Which biaxial strain in the (100) plane brings the volume per atom of WMoN2 (Pmc2_1) to 10.414 Å³, within 0.040 Å³, was established by successive r2SCAN calculations with VASP 6.6.1. Calculations are available only at -3, -1.5, 0, +1.5 and +3 %, so the search is confined to these settings.

At 0 %, the initial run yields 10.175 Å³.

It is known that stretching a crystal usually gives it more volume. As the result so far was too low, the search continued with +1.5 %, yielding 10.395 Å³.

That result falls within the tolerance, which brought the search to an end.